For Ta3AlCo6Ir2 (Cm), the pressure is varied until the mean nearest-neighbour distance is 2.3964 Å within 0.0020 Å. All runs use vdW-DF-C09 in SIESTA 5.4.2. Runs are possible only at the following settings: 0, 3, 6 and 12 GPa.

The search starts at 0 GPa, with a result of 2.4130 Å. So far the result is too high, and because pressure usually brings the atoms closer together, the search moves to 3 GPa: 2.4043 Å.

By a straight line through the last two runs, the target lies near 5.7 GPa. At 6 GPa, the nearest available setting, the result is 2.3962 Å. That is close enough to the target, so the search stops here.

The runs, in the order in which they were carried out, are as follows.

\begin{tabular}{lr}
\hline
pressure (GPa) & mean nearest-neighbour distance (Å) \\
\hline
0 & 2.4130 \\
3 & 2.4043 \\
6 & 2.3962 \\
\hline
\end{tabular}